The task is to find the pressure that brings the volume per atom of MoB2 (P6_3/mmc) to 8.666 Å³ within 0.040 Å³. I use PBEsol in Quantum ESPRESSO 7.5 for each run. Runs are only possible at 0, 4, 8 and 16 GPa.

At 0 GPa I obtain 8.998 Å³. So far the value is too high. From physics, pressure lowers the volume per atom. I therefore continue with 8 GPa, and the result is 8.782 Å³.

A straight line through the last two runs reaches the target at about 12.3 GPa. The nearest available setting is 16 GPa, which gives 8.589 Å³. Between the neighbouring settings 8 GPa and 16 GPa the result passes the target of 8.666 Å³, but neither comes close enough. The nearest is 16 GPa at 8.589 Å³. Interpolating linearly, I estimate the target would be reached at about 12.8 GPa.